Search among crystals that contain titanium for a target formation energy

The question was which of 13 crystals that contain titanium has a formation energy of -0.4759 eV/atom, within 0.0900 eV/atom. We calculated the formation energy for one candidate at a time with PBEsol in VASP. The table below lists the mean nearest-neighbour distance of each candidate, taken from earlier calculations.

```
candidate             mean nearest-neighbour distance (Å)
Ti3NbN4 (R-3m)                                      2.114
HfTiSi4 (P2/c)                                      2.555
Ti6GaSiB (P-6)                                      2.479
Zr2Ti2CN3 (R3m)                                     2.182
TiNb2MoO8 (Pmmm)                                    1.988
CsTi2PC (P4mm)                                      2.373
TiTa2Co8W (P3m1)                                    2.446
TiAg (P-3m1)                                        2.802
TiNbAl2Co2Pt2 (Pmmm)                                2.613
Ti3PtSi4 (Pm)                                       2.463
Ti2Al12WMo (P4/mmm)                                 2.680
TiSiO4 (I-4)                                        1.655
Ti2SnPbS6 (P4/mmm)                                  2.537
```

Among crystals that contain titanium, a larger mean nearest-neighbour distance had mostly gone with a higher formation energy in earlier results, and we chose candidates accordingly.

1. First calculated was TiNb2MoO8, with a formation energy of -2.5796 eV/atom.
2. Since the result was too low, we chose Ti2Al12WMo, with a larger mean nearest-neighbour distance (2.680 Å). Its result was -0.3231 eV/atom.
3. From a linear estimate through the last two results, the target lay near a mean nearest-neighbour distance of 2.633 Å. Of the candidates left, TiNbAl2Co2Pt2 came closest with 2.613 Å. It gave -0.5488 eV/atom.

That matched the target of -0.4759 eV/atom, and no further crystals were checked.